The task is to set the biaxial strain in the (100) plane so that the density of TiTaSiGe (Pmmn) is 8.468 g/cm³, give or take 0.020 g/cm³. We use PBE calculations in VASP. The runs are limited to -1.2, 0, +1.2 and +2.4 %.

At 0 %, the first run gives 8.587 g/cm³.

The value so far is too high. We know that stretching a crystal usually lowers its density. So the next run used +1.2 %. It gave 8.478 g/cm³. That is close enough to the target of 8.468 g/cm³. The search stops here.